**Tuning the density of Mn3Ga2Fe3 (C2/m) by biaxial strain in the (010) plane**

The biaxial strain in the (010) plane is sought at which Mn3Ga2Fe3 (C2/m) has a density of 7.94 g/cm³, with a tolerance of 0.01 g/cm³. Calculations with PET-OMat-S in UPET decide the question. Runs can be performed at 0, +0.8, +1.6 and +2.4 %, and at no other setting.

Starting at 0 %, the result is 8.03 g/cm³.

The current result is too high, and stretching a crystal usually lowers its density. The search therefore moves to +1.6 %. Result: 7.94 g/cm³. The deviation from 7.94 g/cm³ is within the tolerance. The search is complete after two runs.